Aim: a crystal among 11 crystals of three elements with a band gap of 2.3 eV, within 0.1 eV. Method: M06 in VASP, one candidate at a time. The crystal structures were relaxed beforehand with r2SCAN.

Known beforehand is the mean atomic mass of each candidate, as listed here:

```json
[
  {"candidate": "ScAuSi (half-Heusler)", "mean atomic mass (u)": 90.00},
  {"candidate": "MgZn2Te3 (P3m1)", "mean atomic mass (u)": 89.64},
  {"candidate": "AgPN2 (I-42d)", "mean atomic mass (u)": 41.71},
  {"candidate": "NaPN2 (I-42d)", "mean atomic mass (u)": 20.49},
  {"candidate": "Ba2AuAs (Heusler)", "mean atomic mass (u)": 136.64},
  {"candidate": "MgCd2Te3 (P3m1)", "mean atomic mass (u)": 105.32},
  {"candidate": "Al2BP3 (P3m1)", "mean atomic mass (u)": 26.28},
  {"candidate": "Al3Ga2Sb5 (I-4m2)", "mean atomic mass (u)": 82.92},
  {"candidate": "MgHg2Te3 (P3m1)", "mean atomic mass (u)": 134.71},
  {"candidate": "Al3Ga2P5 (I-4m2)", "mean atomic mass (u)": 37.53},
  {"candidate": "Be4Te3Se (P-4m2)", "mean atomic mass (u)": 62.23}
]
```

In earlier results for crystals of three elements, the ones with a higher mean atomic mass have mostly shown a smaller band gap. This guides which candidate I try next.

For the first candidate, MgHg2Te3, the result is 1.2 eV. The last value is too low. I continue with MgCd2Te3, whose mean atomic mass of 105.32 u is lower, and get 2.3 eV. That matches the target of 2.3 eV within the tolerance, and I stop after two runs.